**How the lattice parameter a of TaNb2V2N5 (R3m) responds to pressure**

This search looks for the pressure that brings the lattice parameter a of TaNb2V2N5 (R3m) to 2.984 Å. A deviation of up to 0.001 Å is accepted. All runs use PET-OMAD-S in UPET. Runs were possible only at the settings 0, 2, 4, 6 and 8 GPa.

Run one is at 0 GPa, with a result of 3.013 Å. The result so far is too high. It is known that pressure usually shortens the lattice parameters. The next run therefore uses 2 GPa. It gives 3.005 Å. Fitting a straight line to the last two runs points to about 7.2 GPa. We take 8 GPa as the nearest option. The result is 2.983 Å. This value meets the target of 2.984 Å within the tolerance. The search is complete.